Setting pressure to obtain a target lattice parameter a for MgAg (CsCl type)

The question was which pressure gave MgAg (CsCl type) a lattice parameter a of 3.184 Å, within 0.005 Å. It was answered with calculations using PBEsol in Quantum ESPRESSO. Calculations could be carried out only at 0, 2, 4, 6 and 8 GPa.

At 0 GPa, the first run gave 3.278 Å. The run left the value too high. As pressure usually shortens the lattice parameters, the setting was moved to 4 GPa, and the result was 3.226 Å. A straight line through the last two runs reached the target at about 7.2 GPa. The nearest setting available was 8 GPa, which gave 3.184 Å. This value was accepted as within the tolerance, which ended the search.